Finding the biaxial strain in the (0001) plane that gives SiGe (R-3m) a target volume per atom

Goal of this workflow: a volume per atom of 21.44 Å³ (within 0.03 Å³) for SiGe (R-3m), reached by adjusting the biaxial strain in the (0001) plane. Each run is a Tersoff calculation in LAMMPS. You can choose from -1, -0.5, 0, +0.5 and +1 %. Other settings cannot be run.

Running at 0 % first, we obtain 21.28 Å³.

The result so far is too low. Since stretching a crystal usually gives it more volume, the next run moves to +0.5 %, which gives 21.45 Å³.

This is within the tolerance of the target, so the search stops here.

For exactly 21.44 Å³, interpolation between the runs gives a setting of roughly +0.471 %.